Screening of crystals of three elements by mean nearest-neighbour distance

Among 10 crystals of three elements, one with a mean nearest-neighbour distance of 1.950 Å, within 0.050 Å, was sought. Each candidate was calculated in turn with PBE in VASP 6.6.1.

For all candidates the mean atomic mass was known in advance:

| candidate | mean atomic mass (u) |
|---|---|
| SnC2O6 (C222) | 27 |
| InNiO3 (P4mm) | 44 |
| Ga5As4N (R3m) | 66 |
| NbVMn (Imma) | 66 |
| BaCaF4 (P4/mmm) | 42 |
| Hg2PdPt (C2/m) | 176 |
| SmPtSi3 (I4mm) | 86 |
| Ga4InN5 (R3m) | 46 |
| ZrTiN2 (P3m1) | 42 |
| LaH3O3 (P6_3/m) | 27 |

Among crystals of three elements, earlier results had shown that the mean nearest-neighbour distance was mostly larger where the mean atomic mass was higher. The candidates were picked with this in mind.

The search began with Hg2PdPt, which gave 2.831 Å.

The result was too high. Next came SmPtSi3, with a lower mean atomic mass of 86 u, which gave 2.560 Å.

Since the value exceeded the target, SnC2O6, with its lower mean atomic mass of 27 u, was taken next, giving 1.450 Å.

A linear estimate from the last two results pointed to a mean atomic mass of about 54 u. The nearest remaining candidate was Ga4InN5 (46 u), which gave 1.978 Å.

This one fell within the tolerance and was taken as the result of the search for 1.950 Å.